We search 12 crystals of space group P3m1 for one with a volume per atom of 27.3 Å³ (to within 0.6 Å³), calculating candidates one by one with r2SCAN in VASP.

We list the known mean atomic mass for each candidate here.

<table>
<tr><th>candidate</th><th>mean atomic mass (u)</th></tr>
<tr><td>In3AsP2</td><td>80.22</td></tr>
<tr><td>YScGaN3</td><td>40.93</td></tr>
<tr><td>Ga5InSb6</td><td>99.50</td></tr>
<tr><td>Si3Ge3PbC</td><td>65.17</td></tr>
<tr><td>HfNb3Mo2C3</td><td>76.13</td></tr>
<tr><td>In3As2P</td><td>87.55</td></tr>
<tr><td>NbW</td><td>138.37</td></tr>
<tr><td>GaB5As3P3</td><td>36.79</td></tr>
<tr><td>TiNbC</td><td>50.93</td></tr>
<tr><td>NbGe2B</td><td>62.24</td></tr>
<tr><td>Si2Sn</td><td>58.29</td></tr>
<tr><td>W3Mo5N8</td><td>71.46</td></tr>
</table>

Earlier results for crystals of space group P3m1 show that those with a higher mean atomic mass mostly have a larger volume per atom, which guides our choice among them.

1. Starting with In3AsP2, we obtain a volume per atom of 26.6 Å³.
2. The value is too low, and In3As2P, having a higher mean atomic mass of 87.55 u, is therefore examined. It gives 27.5 Å³.

That matches the target of 27.3 Å³, so this is the crystal sought.